Which of 13 crystals of space group I-4m2 comes to an elastic constant C33 of 339.66 GPa, within 10.00 GPa? Calculations with PBE in VASP 6.6.1, made one candidate at a time, answer this. The formation energy of each candidate is known from earlier calculations and is listed in the following table.

```
candidate,formation energy (eV/atom)
Cd3Se2S,-0.621
Zn5Te2SeS2,-0.604
ZrNiPtSi2,-0.848
Zn3Se2S,-0.730
ZrPtRuSi2,-0.860
Ga3BiP2,-0.174
Ga3AsP2,-0.388
ZrFePdSi2,-0.680
In5AsP4,-0.231
AlGa4Sb5,-0.159
Zr2SiSnO8,-2.699
Cd3Te2S,-0.485
AlGa2N3,-0.769
```

For crystals of space group I-4m2, earlier results indicate that the elastic constant C33 is mostly lower where the formation energy is higher. I chose the candidates accordingly.

I began with Cd3Se2S, which gave 59.63 GPa. The value was too low. Zr2SiSnO8 has a lower formation energy (-2.699 eV/atom) and gave 389.48 GPa. The value was too high. ZrPtRuSi2 has a higher formation energy (-0.860 eV/atom) and gave 342.18 GPa. This crystal is the one that was sought, and the search ended after three runs.